The task is to find the biaxial strain in the (001) plane at which Co2NiPdPt2 (C2/m) has a volume per atom of 12.96 Å³, to within 0.01 Å³. Calculations with EAM, performed in LAMMPS, provide the answer. Runs are available at -1, -0.5, 0, +0.5 and +1 % and at no other settings.

A first calculation is made at 0 %. The result is 12.85 Å³. Because the current value is too low and stretching a crystal usually gives it more volume, the setting is moved accordingly. The run at +1 % gives 12.96 Å³. This agrees with the target of 12.96 Å³ within the tolerance, which concludes the search after two runs.